The aim is a band gap of 3.785 eV (within 0.070 eV) among 9 crystals that contain aluminium. CAM-B3LYP calculations in VASP treat one candidate at a time. For every candidate, mean atomic mass is known in advance:

```
candidate   structure  mean atomic mass (u)
ZnAlCdAgS4        I-4                 55.11
Al2GaAg3S6       P31m                 53.30
MgZrAlIr        F-43m                 83.68
Zn2AlAgS4       I-42m                 49.23
AlCd2AgS4       I-42m                 60.99
AlAgS2           P3m1                 49.74
AlAuSe2         I-42d                 95.47
AlCuSe2         I-42d                 62.12
Al2CuAuSe4        I-4                 78.80
```

Within crystals that contain aluminium, previous results link a higher mean atomic mass mostly to a smaller band gap. The next candidate is chosen with this in mind. The first candidate, AlCuSe2, gives a band gap of 5.011 eV. Next is MgZrAlIr, whose mean atomic mass of 83.68 u is higher. Its result is 3.787 eV. The result matches the target of 3.785 eV, so this crystal is the one sought.